This search looks for the biaxial strain in the (001) plane at which the volume per atom of Hf2V2Si3Ge (Pm) hits 16.111 Å³ to within 0.020 Å³, using PBE as implemented in GPAW 26.7.0. Only 0, +0.8, +1.6 and +2.4 % are available as settings for a run.

Starting point: 0 %, which gives 15.745 Å³. The value so far is too low. Since stretching a crystal usually gives it more volume, the next setting to try is +0.8 %, which gives 15.863 Å³. A straight line through the last two runs reaches the target at about +2.48 %. The nearest setting we can use is +2.4 %, and it gives 16.098 Å³. That meets the target of 16.111 Å³ within the tolerance, so no further runs are needed.